Al2B3As5 (C2): thickness of a film with (100) faces required for a specified electron affinity

The electron affinity of Al2B3As5 (C2) depends on the thickness of a film with (100) faces, and r2SCAN runs in VASP are used to find where it reaches 3.889 eV, within 0.030 eV. Calculations can be performed at 4.1, 8.2, 12.4 and 16.5 Å only.

At 12.4 Å, the first run yields 3.732 eV.

The value is below the target, and the direction is not yet known. A second run is made at 4.1 Å, giving 4.255 eV.

Since the runs at 4.1 Å and 12.4 Å bracket the target, the next run is placed at 8.2 Å. The result is 3.904 eV.

This value is close enough to the target, and the search stops here.

All runs from the steps above are collected in the following table in chronological order.

| thickness (Å) | electron affinity (eV) |
|---|---|
| 12.4 | 3.732 |
| 4.1 | 4.255 |
| 8.2 | 3.904 |